At which strain along [100] under uniaxial stress does the band gap of SiO2 (rutile) reach 7.112 eV, within 0.009 eV? We answer this with HSE06 calculations in Quantum ESPRESSO 7.5. All calculations start from structures that had already been relaxed with PBE. We can run calculations at -1.6, -0.8, 0, +0.8 and +1.6 %, and at no other settings.

We start at 0 %, which gives 7.191 eV. The value is above the target. One run alone cannot tell us the direction, so we try -0.8 % next and obtain 7.237 eV.

From a linear estimate based on the last two runs, the target lies at about +1.37 %. Running at +1.6 %, the nearest available setting, yields 7.114 eV. With the result inside the tolerance around the target of 7.112 eV, the search is complete.

The runs discussed so far are gathered below, listed in the sequence in which they were done.

```
strain (%)  band gap (eV)
0                   7.191
-0.8                7.237
1.6                 7.114
```